Among 10 sheets that contain titanium, we looked for one with a maximum atomic spin moment of 0.409 μB, within 0.030 μB. The maximum atomic spin moment was calculated with PBE+D3(BJ) in VASP, candidate by candidate. The table shows the mean nearest-neighbour distance of the candidates, as found in earlier calculations.

| candidate | form | mean nearest-neighbour distance (Å) |
|---|---|---|
| Ti2Br3Cl3 | single layer | 2.45 |
| TiVTe4 | 2 layers | 2.71 |
| TiNiCl6 | single layer | 2.36 |
| TiVTe2Se2 | 2 layers | 2.57 |
| TiRhCl6 | 2 layers | 2.34 |
| TiBr3 | single layer | 2.54 |
| TiCl3 | 2 layers | 2.41 |
| TiIrBr6 | single layer | 2.52 |
| TiPS3 | 2 layers | 2.14 |
| TiVS4 | 2 layers | 2.36 |

The choice followed earlier results for sheets that contain titanium. In these, the maximum atomic spin moment was mostly larger where the mean nearest-neighbour distance was larger. First came Ti2Br3Cl3. Its maximum atomic spin moment was 0.848 μB. Too high. The next candidate needed a smaller mean nearest-neighbour distance. TiRhCl6 had 2.34 Å and gave 0.412 μB. This was the crystal we were looking for. The search stopped.